Among 11 films that contain antimony, we seek one whose ionisation energy is 4.65 eV, to within 0.04 eV. Each candidate is calculated in turn with PBEsol, using the unnamed code. For each candidate, the band gap has already been calculated. The table gives these values.

```
candidate             crystal structure                   film  band gap (eV)
Al4SbAsP2(11-20)                    R3m                  4.0 Å          1.895
Ga5Sb3AsN(100)                        –  8 Å, N at the surface          0.731
SrBiSbO6(11-20)                    P312                 10.9 Å          1.173
Al3In3SbAs3P2(10-10)               P31m                 18.6 Å          0.983
AlGaInSb2P(110)                  C222_1                 17.2 Å          0.755
Ga2InB2Sb5(11-20)                   R3m                  4.1 Å          1.019
Ga3Sb2As(110)                    Cmc2_1                 12.4 Å          0.784
AlIn2SbP2(100)                     Imm2                  4.2 Å          1.384
AlIn4Sb2P3(11-20)                   R3m                  8.6 Å          1.010
AlGa2Sb3(110)                    C222_1                 17.4 Å          0.564
GaHgSbTe(11-20)                     R3m                  8.9 Å          0.742
```

For films that contain antimony, earlier results indicate that the ionisation energy is mostly higher where the band gap is larger. The choice of candidate is guided accordingly.

Starting with SrBiSbO6(11-20), we obtain 7.06 eV. This is too high, so a crystal with a smaller band gap is taken next: AlGa2Sb3(110), with a band gap of 0.564 eV. It gives 4.66 eV. This crystal is therefore the one sought, and the search ends here.